The task is to find the pressure at which CO2 (Pbcn) has a lattice parameter c of 5.7131 Å. A result within 0.0300 Å counts. We use HSE06+D3 in VASP 6.6.1. Keep in mind that we cannot pick any setting we like. Runs exist for 0, 1.5, 3 and 4.5 GPa and nothing else.

First try: 0 GPa. This gives 5.9485 Å. So far the value is too high. Since pressure usually shortens the lattice parameters, the search moves to 3 GPa. That run gives 5.5387 Å. A linear estimate gives about 1.7 GPa. We pick 1.5 GPa, the closest available setting. The run gives 5.6989 Å. The result lies within the tolerance. The search is over after three runs.

The runs above are summarised below. Read the table from top to bottom to follow the order of work.

<table>
<tr><th>pressure (GPa)</th><th>c (Å)</th></tr>
<tr><td>0</td><td>5.9485</td></tr>
<tr><td>3</td><td>5.5387</td></tr>
<tr><td>1.5</td><td>5.6989</td></tr>
</table>